Volume per atom of AlGa (P4/mmm) as a function of pressure

The question is which pressure brings the volume per atom of AlGa (P4/mmm) to 15.7 Å³, with a tolerance of 0.1 Å³. It is answered with MACE-MPA-0 calculations in MACE 0.3.16. No runs can be made at settings other than 0, 2, 4, 6 and 8 GPa.

The initial run is at 0 GPa. It gives 17.2 Å³. The value so far is too high. Since pressure lowers the volume per atom, the next setting is 2 GPa, which gives 16.8 Å³.

Fitting a straight line to the last two results puts the target near 7.5 GPa. The run is made at 8 GPa, the nearest available setting, giving 15.7 Å³. The value falls inside the tolerance, which ends the search.